The candidates are 9 crystals of space group P-3m1. The goal is a mean nearest-neighbour distance of 2.6272 Å, within 0.0200 Å. We calculate the mean nearest-neighbour distance of one candidate after another, with PET-OMat-S in UPET.

For every candidate, the mean atomic mass is already available:

```
candidate,mean atomic mass (u)
CuAgSb2,103.73
Mg2ZnN2,28.40
Nb4Cr2C3,56.85
CuPdSn2,101.85
CuAu2Pt3Sn6,146.25
TiNb2N3,45.95
Ti2AlRu3,70.99
W2MoO9,50.64
Zn2SnS3,57.61
```

Earlier results for crystals of space group P-3m1 show that a higher mean atomic mass mostly goes with a larger mean nearest-neighbour distance. We use this to choose.

1. The calculation for Mg2ZnN2 comes first. It gives a mean nearest-neighbour distance of 2.1407 Å.
2. The value is too low. A higher mean atomic mass should help, so we try Ti2AlRu3 (70.99 u). It gives 2.6156 Å.

This crystal fits. The search stops here.